We want the pressure at which the minimum direct gap of NaSn2BiO6 (P4mm) reaches 4.402 eV, within 0.030 eV. GLLB-SC calculations in GPAW answer this. The geometries are those relaxed with r2SCAN, not with the method used for the values. We can run the calculation only at 0, 1.5, 3 and 4.5 GPa.

We begin with 0 GPa. This gives 4.061 eV. With the first run placed at the extreme end of the range and its result too low, the search could only move in one direction. 1.5 GPa was therefore tried next, giving 4.202 eV.

A straight line through the last two runs reaches the target at about 3.6 GPa. The nearest available setting is 3 GPa. It gives 4.350 eV. The change helps, but too little. The next run goes further, to 4.5 GPa, and yields 4.485 eV. No setting meets the target of 4.402 eV. The settings 3 GPa and 4.5 GPa are neighbours, and the target lies between their results. Neither result falls within the tolerance. The closest is 3 GPa, with 4.350 eV. A straight line between the two results reaches 4.402 eV at about 3.6 GPa.